### Finding the biaxial strain in the (0001) plane at which CuPb4Se4S4 (R3m) reaches a target volume per atom

At which biaxial strain in the (0001) plane does the volume per atom of CuPb4Se4S4 (R3m) reach 28.05 Å³, within 0.06 Å³? Calculations with PBE in VASP answer this. Runs can only be done at -1.2, 0, +1.2 and +2.4 %. Nothing in between is available.

We start at 0 % and obtain 27.64 Å³. We know that stretching a crystal usually gives it more volume. With the value so far too low, the next setting to try is +2.4 %. It gives 28.40 Å³. A straight line through the last two runs reaches the target at about +1.3 %. The nearest available setting is +1.2 %, which gives 28.03 Å³. This lies within the tolerance, and the search ends.